# TaS2 (single layer): finding the biaxial strain in its plane for a given mean nearest-neighbour distance

Problem: at which biaxial strain in its plane does the mean nearest-neighbour distance of TaS2 (single layer) reach 2.474 Å, to within 0.001 Å? This is answered by calculations with SevenNet-0 in SevenNet. We may carry out runs at -1, 0, +1 and +2 % and at no intermediate or additional settings.

Starting at 0 %, the calculation gives 2.480 Å. So far the result is too high, and stretching a crystal usually moves its atoms apart. This points to -1 %, where we obtain 2.474 Å. The result agrees with the target of 2.474 Å within the tolerance, so no further runs are needed.